The question is which share of In replaced by Ga brings the band gap of Al2In3As4P (Cm) to 0.45 eV within 0.03 eV. It is answered by runs with PBEsol+D3(BJ) in GPAW 26.7.0. The crystal structures used here were relaxed beforehand with PBE. The available settings are limited to 0, 33.3, 66.7 and 100 %.

The first run, at 0 %, gives 0.38 eV. The first run used an end setting. Its result is too low. So the remaining candidates all lie on one side. The run at 66.7 % comes next. It yields 0.65 eV. Since the target falls between the values at 0 % and 66.7 %, a run at 33.3 % follows. It gives 0.47 eV. This is within the tolerance. The search ends. The runs, interpolated, place exactly 0.45 eV near 25.9 %.